The aim is to find, among 8 crystals that contain cadmium, a crystal with a maximum zone-centre phonon frequency without LO shift of 134.42 cm⁻¹, to within 4.00 cm⁻¹. Each candidate is calculated in turn with PBE+D3(BJ) in VASP. I start from the mean nearest-neighbour distances of the candidates, which earlier calculations provide:

```
candidate        mean nearest-neighbour distance (Å)
CdPbTe2 (R3m)                                   2.90
CdBr2 (R-3m)                                    2.80
CdPbI4 (R-3m)                                   3.12
ZnCdCl4 (P2/m)                                  2.51
Cd2SeS (P3m1)                                   2.57
CdI2 (R-3m)                                     3.00
ZnCdSe2 (P3m1)                                  2.51
CdTe (wurtzite)                                 2.82
```

Earlier results for crystals that contain cadmium show that those with a larger mean nearest-neighbour distance mostly have a lower maximum zone-centre phonon frequency without LO shift. I use this to guide the choice.

First, ZnCdSe2: 210.02 cm⁻¹. The result is above the target. Next is CdTe, whose mean nearest-neighbour distance is larger at 2.82 Å. It gives 146.61 cm⁻¹. A linear estimate places the target at about 2.88 Å in mean nearest-neighbour distance. Among the remaining crystals, CdPbTe2 (2.90 Å) is nearest. Its result is 170.43 cm⁻¹. CdPbTe2 moved the result further from the target, so the mean nearest-neighbour distance alone is not a reliable guide. Since the last result was too high, a candidate with a larger mean nearest-neighbour distance was taken. For CdPbI4 (3.12 Å), 136.97 cm⁻¹ was obtained. It matches the target of 134.42 cm⁻¹, and I stop after four runs.